Among 10 crystals of space group Cm that contain phosphorus, one with a formation energy of -0.5733 eV/atom to within 0.0300 eV/atom was sought. Candidates were calculated one at a time with r2SCAN in GPAW.

For reference, the table below lists the volume per atom of all candidates, taken from earlier calculations.

```
candidate,volume per atom (Å³)
Al2AsP,21.74
Nb2AsP,16.76
Al4As3P,22.33
In5AsP4,26.17
KPTeH2O3,16.58
TaNbAsP,16.67
Ga4As3P,22.28
In4As3P,27.65
TaNb2P3,15.97
Ga8As7P,22.58
```

Among crystals of space group Cm that contain phosphorus, a larger volume per atom has mostly gone with a higher formation energy in earlier results, and the choice of candidates follows this trend.

The first candidate is Nb2AsP, with a calculated formation energy of -0.9565 eV/atom. Below target. Next is Al2AsP, chosen for its larger volume per atom (21.74 Å³), with the result -0.6878 eV/atom. From a straight line through the two most recent results, the target corresponds to a volume per atom of roughly 23.86 Å³. The nearest remaining candidate, Ga8As7P (22.58 Å³), gives -0.4622 eV/atom. A linear estimate from the last two results places the target near a volume per atom of 22.17 Å³, so Ga4As3P, at 22.28 Å³ the closest among those left, is calculated next. It yields -0.4656 eV/atom. Based on the results so far and the rule guiding the search, the sought crystal should have a volume per atom between 21.74 Å³ and 22.28 Å³. None of the untried candidates falls in this interval, so the search ended without a match after four runs. The closest result was that of Ga4As3P, at -0.4656 eV/atom.